Goal: find the biaxial strain in the (0001) plane at which CuPt (R-3m) has a phonon-limited resistivity at 300 K of 3.39 μΩ cm within 0.04 μΩ cm, using PBEsol calculations in the unnamed code. Runs are possible only at 0, +1, +2 and +3 %.

The search begins at 0 %, with a result of 3.18 μΩ cm. Too low: that was the outcome of the first run, made at the end of the available range. With the search now confined to one side, +2 % is tried next and gives 3.67 μΩ cm. Drawing a straight line through the last two points puts the target near +0.9 %, so +1 % comes next and gives 3.39 μΩ cm. The target of 3.39 μΩ cm is met within the tolerance, and the search is complete after three runs.